**Searching crystals of space group P3m1 that contain arsenic for one with the wanted band gap**

Here is how I searched 13 crystals of space group P3m1 that contain arsenic for a band gap of 0.55 eV, to within 0.06 eV. Each candidate was calculated separately with HSE03 in VASP. The atomic positions and cells were taken from a prior PBEsol relaxation. Here are the candidates with their mean atomic mass, which I had beforehand:

| candidate | mean atomic mass (u) |
|---|---|
| AlIn3As3N | 76.28 |
| In3SbAsP | 95.35 |
| In3As2P | 87.55 |
| AlIn3SbAs3 | 89.75 |
| In3SbAs2 | 102.68 |
| GaInAs2 | 83.60 |
| Ga2AsP | 61.34 |
| AlInSbAs | 84.62 |
| AlGa5As2N4 | 48.46 |
| Al3As2P | 43.63 |
| GaIn2AsP2 | 72.71 |
| AlIn2Sb2As | 95.84 |
| Al2InSb2As | 81.20 |

I chose with one rule in mind: for crystals of space group P3m1 that contain arsenic, earlier results show the mean atomic mass and the band gap mostly move in opposite directions, so a higher mean atomic mass points to a smaller band gap.

First up was In3SbAsP, at 0.00 eV.

As the last result was too low, the search moved to a lower mean atomic mass and took Al2InSb2As (81.20 u), giving 0.84 eV.

Following a straight line through the last two results, the target lies at a mean atomic mass of about 86.09 u. The nearest crystal left is In3As2P (87.55 u), and its result was 0.53 eV.

So this is the crystal I was looking for, and I stopped after three runs.